### Screening films with (110) faces by electron affinity

Goal: an electron affinity of 4.022 eV, within 0.100 eV, among 14 films with (110) faces. Method: PBE in GPAW, applied to one candidate after another. The geometries come from an earlier relaxation with PBEsol.

Previous calculations already give one property for each candidate. That property is the band gap. The table shows it.

| candidate | crystal structure | film | band gap (eV) |
|---|---|---|---|
| GaP(110) | zinc blende | 7.7 Å | 1.27 |
| SnO2(110) | I4_1/amd | 4.3 Å | 1.40 |
| Si3Ge(110) | Pmn2_1 | 10.4 Å, H-capped | 1.36 |
| CdSe(110) | rock salt | 4.0 Å | 0.89 |
| SnC(110) | zinc blende | 3.6 Å, H-capped | 3.22 |
| SrCaS2(110) | – | 8 Å, Ca at the surface | 2.34 |
| CdTe(110) | zinc blende | 13.8 Å | 1.32 |
| PtSnS4(110) | Imma | 10.2 Å | 0.58 |
| SnS2(110) | I-42d | 8.1 Å | 1.63 |
| ZrO2(110) | I4_1/amd | 7.1 Å | 3.25 |
| NaBr(110) | rock salt | 8.4 Å | 3.72 |
| GaAgSe2(110) | I-42d | 4.2 Å | 2.25 |
| LiAgTe(110) | half-Heusler | 6.9 Å | 0.76 |
| PbSnS2(110) | P4/mmm | 8.7 Å | 0.20 |

Earlier results for films with (110) faces show a trend. Those with a larger band gap mostly have a smaller electron affinity. We use this to guide the choice. First candidate: CdTe(110), with an electron affinity of 3.901 eV. The result is too low. GaP(110) has a smaller band gap, namely 1.27 eV. It comes out at 4.055 eV. The target was 4.022 eV. This crystal meets it, so the search stops here.